One at a time, 8 crystals of three elements are calculated with PET-OMAD-S+D3(BJ) in UPET 0.3.1 until one has a Young's modulus of 66.42 GPa, within 3.00 GPa. The table lists the mean nearest-neighbour distance of each candidate from earlier calculations.

| candidate | structure | mean nearest-neighbour distance (Å) |
|---|---|---|
| Zn5Te3Se2 | I-4m2 | 2.5013 |
| Al5AsP4 | I-4 | 2.3564 |
| Cd2SeS | P-4m2 | 2.5310 |
| WPBr | R3m | 2.4718 |
| Mg4Te3Se | Pmm2 | 2.6502 |
| Mg5Te3Se2 | I-4m2 | 2.6365 |
| ZnCd2S3 | Imm2 | 2.3675 |
| Zn7Se3S4 | R3m | 2.3255 |

The choice is guided by earlier results for crystals of three elements: where the mean nearest-neighbour distance is larger, values of Young's modulus are mostly lower.

Calculated first, Mg4Te3Se gives 28.15 GPa. The value is too low, so WPBr is tried next for its smaller mean nearest-neighbour distance of 2.4718 Å. It gives 103.73 GPa. Through the last two results, a straight line meets the target near a mean nearest-neighbour distance of 2.5599 Å. Cd2SeS, with 2.5310 Å, is closest of those left and gives 38.90 GPa. The last two results, joined by a straight line, suggest a mean nearest-neighbour distance of about 2.5059 Å. Among the rest, Zn5Te3Se2 (2.5013 Å) is nearest. It gives 64.98 GPa. The search therefore ends here with the crystal sought.